Target: a density of 12.08 g/cm³ (tolerance 0.02 g/cm³) for HfWSiC (R3m), adjusted through the biaxial strain in the (0001) plane. Method: PET-OMAD-S, UPET. The computed settings are restricted to -3, -2, -1 and 0 %.

The initial calculation at 0 % yields 11.95 g/cm³.

The result is too low. The side of the next step is fixed by the fact that stretching a crystal usually lowers its density, and the run at -2 % gave 12.21 g/cm³.

The last two results, connected by a straight line, meet the target at about -1.0 %. At -1 %, the closest available setting, the result is 12.08 g/cm³.

This meets the target within the tolerance, so the search terminates.